To find which of 14 point defects in crystals that contain aluminium reaches a defect formation energy of 8.14 eV (within 0.30 eV), I ran MACE-MPA-0+D3(BJ) in MACE on one candidate after another. Here is the outward shift of the neighbours for each candidate, taken from earlier calculations:

```json
[
  {"candidate": "Zn3AlInO6", "crystal structure": "R3m", "defect": "O vacancy (site 6 of 6), cell of 32 atoms", "mean outward shift of neighbours (Å)": -0.170},
  {"candidate": "Al4GaP5", "crystal structure": "R3m", "defect": "P-on-Al antisite (site 2 of 4), cell of 30 atoms", "mean outward shift of neighbours (Å)": -0.112},
  {"candidate": "Mg2AlGa3O8", "crystal structure": "Cm", "defect": "O vacancy (site 6 of 6), cell of 27 atoms", "mean outward shift of neighbours (Å)": -0.070},
  {"candidate": "Ba2NbAlO6", "crystal structure": "P4/mmm", "defect": "O vacancy (next to 2 Nb), cell of 29 atoms", "mean outward shift of neighbours (Å)": 0.064},
  {"candidate": "AlGa2In5Sb8", "crystal structure": "Amm2", "defect": "Ga-on-Sb antisite (next to 2 Ga and 2 In), cell of 32 atoms", "mean outward shift of neighbours (Å)": -0.173},
  {"candidate": "Al2AsP", "crystal structure": "P-4m2", "defect": "P vacancy, cell of 63 atoms", "mean outward shift of neighbours (Å)": -0.318},
  {"candidate": "Al3InN4", "crystal structure": "P-43m", "defect": "Al-on-In antisite, cell of 32 atoms", "mean outward shift of neighbours (Å)": -0.202},
  {"candidate": "AlPS4", "crystal structure": "P222", "defect": "P vacancy (site 1 of 2), cell of 23 atoms", "mean outward shift of neighbours (Å)": -0.363},
  {"candidate": "AlBN2", "crystal structure": "Cm", "defect": "B vacancy (site 2 of 3), cell of 35 atoms", "mean outward shift of neighbours (Å)": 0.184},
  {"candidate": "AlGaO3", "crystal structure": "R-3", "defect": "Ga vacancy, cell of 39 atoms", "mean outward shift of neighbours (Å)": 0.110},
  {"candidate": "Al2TeSe", "crystal structure": "–", "defect": "Se vacancy, sheet, cell of 35 atoms", "mean outward shift of neighbours (Å)": -0.350},
  {"candidate": "Sc3AlInN5", "crystal structure": "Imm2", "defect": "Sc vacancy (site 3 of 3), cell of 29 atoms", "mean outward shift of neighbours (Å)": 0.120},
  {"candidate": "Al4Ga2As5P", "crystal structure": "Cm", "defect": "As-on-Al antisite (site 4 of 4), cell of 36 atoms", "mean outward shift of neighbours (Å)": 0.048},
  {"candidate": "Al4SbAs2P", "crystal structure": "Pmm2", "defect": "Sb vacancy, cell of 31 atoms", "mean outward shift of neighbours (Å)": -0.486}
]
```

In earlier results for point defects in crystals that contain aluminium, the ones with a larger outward shift of the neighbours mostly had a higher defect formation energy, which is what I used here.

First I calculated the P-on-Al antisite in Al4GaP5 and got 2.61 eV.

To bring the value up, the Sc vacancy in Sc3AlInN5 is chosen for its larger outward shift of the neighbours (0.120 Å). Result: 7.98 eV.

So this is the crystal I was looking for.